To find the share of Be replaced by Zn that gives BeF2 (P6_222) a formation energy of −2.8637 eV/atom (within 0.0600 eV/atom), I ran a series of PBEsol calculations in Quantum ESPRESSO. Runs can be set up at 0, 33.3, 66.7 and 100 %, but not at any setting other than these.

Starting at 66.7 %, the calculation gives −2.5163 eV/atom. The value is above the target. With only one point the direction is unknown, so I tried 33.3 % next, which gives −2.8886 eV/atom. This result is close enough to −2.8637 eV/atom, and the search ends after two runs. For reference, interpolation between the runs puts exactly −2.8637 eV/atom at about 35.5 %.